**A screen of crystals of space group P-4m2 that contain nitrogen for a target isotopically pure lattice thermal conductivity at 300 K**

The search covers 8 crystals of space group P-4m2 that contain nitrogen. Its aim is an isotopically pure lattice thermal conductivity at 300 K of 40.37 W/(m K), within 2.00 W/(m K). Each step is one calculation with PBEsol in VASP.

Each candidate has a transverse speed of sound from earlier calculations. These values are collected in the table.

| candidate | transverse speed of sound (km/s) |
|---|---|
| ScAl2Ga3N6 | 4.1 |
| YInN2 | 2.4 |
| YScN2 | 2.9 |
| GaAl3N4 | 5.4 |
| InBN2 | 4.2 |
| ScAlGa2N4 | 3.9 |
| ScAlN2 | 4.1 |
| Al2Ga3InN6 | 4.2 |

Among crystals of space group P-4m2 that contain nitrogen, a higher transverse speed of sound mostly goes with a higher isotopically pure lattice thermal conductivity at 300 K. This rule comes from earlier results. It is used to pick the next candidate. The first candidate is ScAl2Ga3N6. Its isotopically pure lattice thermal conductivity at 300 K comes out as 63.07 W/(m K). This is above the target. The next candidate should have a lower transverse speed of sound. The choice is YScN2 (2.9 km/s), which gives 43.09 W/(m K). The linear estimate from the last two results is a transverse speed of sound of roughly 2.7 km/s. YInN2, with 2.4 km/s, is the closest of those left, and its result is 39.63 W/(m K). This crystal is the one that was looked for.